### Finding the biaxial strain in the (001) plane that gives SiC (rock salt) a target mean nearest-neighbour distance

For SiC (rock salt), find the biaxial strain in the (001) plane that gives a mean nearest-neighbour distance of 1.9721 Å, within 0.0020 Å. Method PBEsol, program VASP. Only 0, +1, +2 and +3 % are available as settings.

Run 1, at +2 %, gives 1.9887 Å. Too high, and the direction is not yet known, so a second run at +1 %: 2.0015 Å.

A straight line through the last two results points to about +3.3 %. +3 % is the nearest setting and gives 1.9734 Å. This is within tolerance, and the search ends after three runs.